This search looks for the biaxial strain in the (10-10) plane at which Cs3AgO (P6_3/mmc) has a band gap of 2.46 eV, within 0.01 eV. Each run uses HSE06@PBE in GPAW 26.7.0. The crystal structures were relaxed with PBEsol before these calculations. Runs are available only at -3, -2, -1 and 0 %.

The search starts at -2 %. The result is 2.50 eV. This is above the target. A second run at 0 % is needed to see the trend. It gives 2.59 eV. A straight line through the last two runs reaches the target at about -2.9 %. The nearest available setting is -3 %. It gives 2.46 eV. This is within the tolerance of the target, so the search stops.